## Finding a crystal with a given maximum zone-centre phonon frequency without LO shift among crystals of space group Pm-3m

Which of 9 crystals of space group Pm-3m has a maximum zone-centre phonon frequency without LO shift of 607.12 cm⁻¹, within 10.00 cm⁻¹? We calculate the maximum zone-centre phonon frequency without LO shift for one candidate at a time, with PBEsol in the unnamed plane-wave code.

We already know the bulk modulus of every candidate from earlier calculations. Here they are.

| candidate | bulk modulus (GPa) |
|---|---|
| La3ScN | 61.0 |
| Y3ZnN | 88.8 |
| Mg3InC | 65.3 |
| Zr3HfCN3 | 266.2 |
| Ta3AlC | 220.5 |
| Pd3PtSi8 | 147.5 |
| Cr4C3N | 287.0 |
| Ca3GeAs | 34.9 |
| Ca3MgO | 43.8 |

For crystals of space group Pm-3m, earlier results link the two properties: when the bulk modulus is higher, the maximum zone-centre phonon frequency without LO shift is mostly higher. We choose candidates with this in mind. The search begins with Pd3PtSi8, at a maximum zone-centre phonon frequency without LO shift of 378.66 cm⁻¹. We need a higher value, so we move to a higher bulk modulus. Cr4C3N has 287.0 GPa and gives 611.94 cm⁻¹. This crystal meets the target. No further calculation is needed.